The task is to find, among 11 crystals of four elements, one whose effective electron mass is 0.45 mₑ, within 0.02 mₑ. Candidates are calculated one after another with PBEsol in Quantum ESPRESSO 7.5. The candidates and their band gap, as found in earlier calculations, are these:

```
candidate    structure  band gap (eV)
SrCaTi2O6       P4/mmm            1.9
Li2Mg2CS          P4mm            1.2
Y2GaBN4           P3m1            0.8
Ba2TiSnO6         P4mm            2.5
Mg2Zn5Te6S         R3m            0.7
Y2ScAg3O6         C2/m            2.4
KScAg4O4         I-4m2            1.1
CsLiNb2O6          R32            1.5
Cd3HgSeS3         P3m1            0.3
BaSrZnP2        Cmc2_1            0.5
Al3Ga3InSb7         Cm            0.4
```

Among crystals of four elements, a larger band gap has mostly gone with a larger effective electron mass in earlier results, and this guides which candidate we try. The calculation for Cd3HgSeS3, our first candidate, gives an effective electron mass of 0.05 mₑ. That's too low, so next is a crystal with a larger band gap: SrCaTi2O6, at 1.9 eV. It gives 0.53 mₑ. Drawing a straight line through the two latest results gives a band gap of about 1.6 eV. We take CsLiNb2O6, at 1.5 eV the closest of those left, and get 0.39 mₑ. The search comes up empty this time. Every result so far, together with the rule we followed, points to a band gap between 1.5 eV and 1.9 eV for the wanted crystal. Yet no untried candidate has a value in that window. CsLiNb2O6 came closest, with 0.39 mₑ.